The strain along [1-100] under uniaxial stress that brings the volume per atom of Ag (P6_3/mmc) to 17.02 Å³ ± 0.01 Å³ is sought, using EAM in LAMMPS. The answer must come from runs at -0.75, 0, +0.75 and +1.5 %, since these are the only settings that can be computed.

The search begins at +1.5 %, with a result of 17.12 Å³. The value is too high. Since stretching a crystal usually gives it more volume, the next run uses 0 %, which gives 17.05 Å³. From a straight line through the last two points, the target lies near −0.64 %. At −0.75 %, the nearest setting, the result is 17.02 Å³. That meets the target within the tolerance. The search stops here after three runs.